Among 11 crystals of two elements, I'm looking for one whose electronic permittivity comes to 2.48, within 0.20. Method: PBE+D3(BJ) in Quantum ESPRESSO, one candidate per run. These runs start from structures that PBE had already relaxed. The table lists the band gap of each candidate, known from previous calculations.

| candidate | band gap (eV) |
|---|---|
| CsH (CsCl type) | 2.61 |
| AlN (wurtzite) | 4.07 |
| AlP (zinc blende) | 1.62 |
| AlAs (zinc blende) | 1.51 |
| AlN (NiAs type) | 4.76 |
| NaBr (rock salt) | 4.08 |
| SiO2 (P6_222) | 5.57 |
| CsI (CsCl type) | 3.68 |
| SiO2 (P3_221) | 5.70 |
| SiC (zinc blende) | 1.38 |
| GaN (wurtzite) | 1.73 |

Earlier results for crystals of two elements show that those with a larger band gap mostly have a lower electronic permittivity. That guides which candidate to try.

1. AlN (wurtzite) goes first and comes out at 4.51.
2. Too high. Going to a larger band gap, I picked SiO2 (P6_222) (5.57 eV), which gives 2.36.

This crystal fits the target of 2.48. The search ends here.